Find, among 12 crystals that contain aluminium, one with a formation energy of −1.424 eV/atom within 0.050 eV/atom. Each candidate is calculated in turn with r2SCAN in the unnamed plane-wave code.

From earlier calculations, the candidates have the following values of mean nearest-neighbour distance.

| candidate | structure | mean nearest-neighbour distance (Å) |
|---|---|---|
| Ta2Al5Cu | P4/mmm | 2.69 |
| Al3NiCuIr | P4mm | 2.53 |
| YAlN2 | P3m1 | 2.00 |
| YScAlGaN4 | Pm | 1.97 |
| SrTiAl2O6 | P4/mmm | 1.96 |
| TiTaAl2 | I4/mmm | 2.81 |
| AlGa2In3Sb4P2 | C2 | 2.58 |
| AlGa3As3P | Pmm2 | 2.43 |
| Ti2Al5W | P4/mmm | 2.75 |
| Al2Ga4P5N | C2 | 2.20 |
| Al7Sb2As4P | R3m | 2.47 |
| AlW3 | Pm-3n | 2.56 |

Earlier results for crystals that contain aluminium show mean nearest-neighbour distance and formation energy mostly rising together: a larger mean nearest-neighbour distance, a higher formation energy. The next candidate is chosen accordingly.

Calculating Ta2Al5Cu first yields a formation energy of −0.229 eV/atom. Since the value is too high, Al2Ga4P5N follows, its mean nearest-neighbour distance being smaller at 2.20 Å. It yields −0.578 eV/atom. To bring the value down, we choose a smaller mean nearest-neighbour distance. SrTiAl2O6 has 1.96 Å and gives −2.879 eV/atom. This is too low, so a crystal with a larger mean nearest-neighbour distance comes next: YAlN2, with a mean nearest-neighbour distance of 2.00 Å. It gives −1.433 eV/atom. This crystal meets the tolerance and ends the search.